## Candidates from crystals that contain zinc with a target effective hole mass

Which of 9 crystals that contain zinc has an effective hole mass of 0.268 mₑ, within 0.010 mₑ? The effective hole mass is calculated for one candidate at a time with TASK in VASP 6.6.1. All calculations start from structures previously relaxed with HSE06. The table lists the band gap of every candidate, taken from earlier calculations.

```
candidate           band gap (eV)
ZnCdSi2As4 (I-4)             1.96
ZnAlGaSiAs4 (I-4)            2.21
MgZn2P2 (P-3m1)              1.66
ZnAlNO (Pmc2_1)              3.35
ZnAlAsSe (R3m)               2.89
ZnTe (P6_422)                1.53
ZnGa2SiAs4 (I-42m)           1.70
ZnAl2SiAs4 (I-42m)           2.24
MgZnSe2 (R3m)                3.26
```

Earlier results for crystals that contain zinc show that those with a larger band gap mostly have a larger effective hole mass. This guides the choice. The search starts with ZnAl2SiAs4, which gives 0.319 mₑ. The result exceeds the target. Next is a crystal with a smaller band gap, ZnAlGaSiAs4 (2.21 eV), which gives 0.269 mₑ. The target value 0.268 mₑ is met by this crystal, and the search stops.